# Search for a target band gap among crystals that contain oxygen

We search 9 crystals that contain oxygen for a band gap of 2.067 eV, within 0.040 eV, calculating one candidate at a time with PBEsol+U in SIESTA. The structures used here had been relaxed with HSE06 in a previous step. Each candidate's mean atomic mass is known beforehand and is given here.

\begin{tabular}{lr}
\hline
candidate & mean atomic mass (u) \\
\hline
MgVO2 (C2/m) & 26.8 \\
YCuO2 (R-3m) & 46.1 \\
Ba3Ti2SnO9 (P-3m1) & 51.4 \\
AlCuO2 (P6\_3/mmc) & 30.6 \\
V2CuO6 (P-1) & 29.0 \\
Y2AlCu3O6 (C2/m) & 41.0 \\
YAl2Cu3O6 (C2/m) & 35.8 \\
AlCuO2 (R-3m) & 30.6 \\
Ba3HfTi2O9 (P-3m1) & 55.3 \\
\hline
\end{tabular}

Since earlier results for crystals that contain oxygen mostly pair a higher mean atomic mass with a larger band gap, the candidates are chosen accordingly.

1. We start with Ba3HfTi2O9, which gives 2.374 eV.
2. This is too high, so a crystal with a lower mean atomic mass is next: YCuO2, with a mean atomic mass of 46.1 u. It gives 2.800 eV.
3. The result for YCuO2 moved away from the target, against the rule of thumb, so the mean atomic mass is not all that counts. The search continues. Being above the target, this calls for a lower mean atomic mass. MgVO2, at 26.8 u, gives 1.637 eV.
4. A straight line through the last two results puts the target at a mean atomic mass of about 33.9 u. Of the remaining candidates, YAl2Cu3O6 comes nearest (35.8 u) and gives 2.085 eV.

The crystal matches the target value 2.067 eV within the tolerance, which ends the search.